The Debye temperature of 9 crystals that contain scandium is not yet known. One with 691.1 K, within 10.0 K, is wanted. They are calculated one at a time with PBE in VASP. The mean atomic mass of each candidate is already known:

| candidate | structure | mean atomic mass (u) |
|---|---|---|
| Sc2AlGaN4 | P2/m | 30.33 |
| ScCuTeO | Pmm2 | 63.03 |
| Sc3GaGe | Pm-3m | 55.44 |
| LaScO3 | P2_1/m | 46.37 |
| YSc2In2N5 | I4mm | 47.85 |
| Y2ScInN4 | Cm | 49.20 |
| ScIn3O6 | P-3m1 | 48.54 |
| YScAl2O6 | P-3m1 | 28.38 |
| Sc2InCuO4 | P-6m2 | 41.53 |

In crystals that contain scandium, mean atomic mass and Debye temperature mostly move in opposite directions, according to earlier results. So a higher mean atomic mass points to a lower Debye temperature. This guides the choice. The search starts with YSc2In2N5, whose Debye temperature is 584.6 K. That is too low. The next candidate has a lower mean atomic mass. It is Sc2InCuO4, at 41.53 u, and it gives 451.1 K. Sc2InCuO4 moved the result the wrong way despite its mean atomic mass. The mean atomic mass does not decide everything. The search continues. To raise the result, the next crystal has a lower mean atomic mass: YScAl2O6, at 28.38 u. Its calculation gives 692.1 K. Its value meets the target of 691.1 K. This is the crystal that was looked for.